Screening of crystals of space group Imma for a specified Young's modulus

The question is which of 12 crystals of space group Imma has a Young's modulus of 48 GPa, within 10 GPa. The Young's modulus is calculated with PBEsol in the unnamed plane-wave code, one candidate at a time. Earlier calculations give the mean nearest-neighbour distance for each candidate, as shown below.

\begin{tabular}{lr}
\hline
candidate & mean nearest-neighbour distance (Å) \\
\hline
YAlO3 & 1.95 \\
WMoSi4 & 2.59 \\
Ca3GeS & 2.74 \\
LuCoRh & 2.62 \\
Y2Cu2SeSO2 & 2.31 \\
WSnS4 & 2.43 \\
ScMnCo & 2.48 \\
Ca3SiS & 2.74 \\
ScZnAlO4 & 1.96 \\
Si2Ge & 2.37 \\
ZnAlInO4 & 1.97 \\
TiMoN & 2.02 \\
\hline
\end{tabular}

Earlier results for crystals of space group Imma show that those with a larger mean nearest-neighbour distance mostly have a lower Young's modulus, and this trend guided the choice. The first candidate is WSnS4, whose Young's modulus comes out as 60 GPa. Too high a value calls for a larger mean nearest-neighbour distance, so ScMnCo, with 2.48 Å, follows and gives 180 GPa. The outcome for ScMnCo runs counter to the expected trend, so the mean nearest-neighbour distance cannot be the sole guide. As the value is above the target, Ca3GeS is chosen next for its larger mean nearest-neighbour distance of 2.74 Å, and it gives 46 GPa. This crystal is therefore the one that was sought, and the search ended there.